Which crystal has a volume per atom of 21.9 Å³, within 0.6 Å³? There are 10 crystals that contain gallium to choose from. We calculate the volume per atom for one at a time, with PET-MAD-S 1.6 in UPET.

We start from the mean atomic mass, which is known for all candidates:

```
candidate       structure  mean atomic mass (u)
AlGa2InAs4             Cm                  72.6
AlGaIn4P6              Cm                  61.8
Al3Ga3Sb2As2P2         Pc                  62.1
Ga3BiN4                Pm                  59.3
Ga2InP3              P3m1                  57.9
Al2GaN3             P-3m1                  27.6
Ga3InSb2P2           Fmm2                  78.7
Ga2InSb2As             Cm                  95.5
Al2Ga2Bi2SbP           C2                  95.5
Ga5GePb2             P3m1                 104.5
```

Among crystals that contain gallium, a higher mean atomic mass mostly goes with a larger volume per atom. This is known from earlier results, and it guides our choice.

1. The first candidate is Ga3InSb2P2. Its volume per atom comes out as 25.7 Å³.
2. The result lies above the target. So we turn to Al3Ga3Sb2As2P2, which has a lower mean atomic mass of 62.1 u. Its value is 23.9 Å³.
3. The value is above the target. The next candidate should have a lower mean atomic mass. We take Ga2InP3, whose mean atomic mass is 57.9 u. The result is 22.0 Å³.

This crystal is the one we were looking for.